**Zn2SiGeN4 (Pc): adjusting strain along [001] under uniaxial stress to reach a set density**

Task: find the strain along [001] under uniaxial stress at which the density of Zn2SiGeN4 (Pc) reaches 5.495 g/cm³, within 0.007 g/cm³. Calculations with PBEsol in VASP 6.6.1 answer this. At -2.4, -1.2, 0, +1.2 and +2.4 % a run is possible, and at no other setting.

A first calculation at 0 % returns 5.530 g/cm³.

The value so far is too high. Since stretching a crystal usually lowers its density, the next setting is +2.4 %. It gives 5.463 g/cm³.

A straight line through the last two runs reaches the target near +1.3 %. The nearest available setting is +1.2 %, which gives 5.497 g/cm³.

That is within the tolerance of the target, so the search ends.